The task: among 12 crystals that contain aluminium, find one whose c-axis phonon-limited electron mobility at 300 K is 18106 cm²/(V s), within 200 cm²/(V s). We run r2SCAN in VASP for one crystal at a time. For the mobility, the bands were fitted to HSE06 in VASP, and the electron–phonon couplings come from a GGA in Quantum ESPRESSO.

Here is the effective electron mass of each candidate, as found in earlier calculations.

```
candidate	electron mass (mₑ)
Y2AlInN4 (P3m1)	0.191
AlGa2As3 (P3m1)	0.076
SrAl2C2 (P-3m1)	0.360
Sc2AlGaN4 (P3m1)	0.299
AlAs (wurtzite)	0.309
Al2InP3 (P3m1)	0.349
CaAl2C2 (P-3m1)	0.391
AlGa2P3 (P3m1)	0.378
Al2CO (P-4m2)	0.284
Al2BAsP2 (I-4m2)	0.339
AlGa2Sb3 (P3m1)	0.045
Al2GaSb3 (I-4m2)	0.112
```

We can lean on earlier results for crystals that contain aluminium. In those, crystals with a larger effective electron mass mostly had a lower c-axis phonon-limited electron mobility at 300 K. The choice follows this trend.

Our first calculation is for Al2BAsP2. It gives 91 cm²/(V s). This is too low, so we go to a crystal with a smaller effective electron mass. That is AlGa2Sb3, with 0.045 mₑ. Its result is 18053 cm²/(V s). It meets the target within the tolerance. We have found our crystal.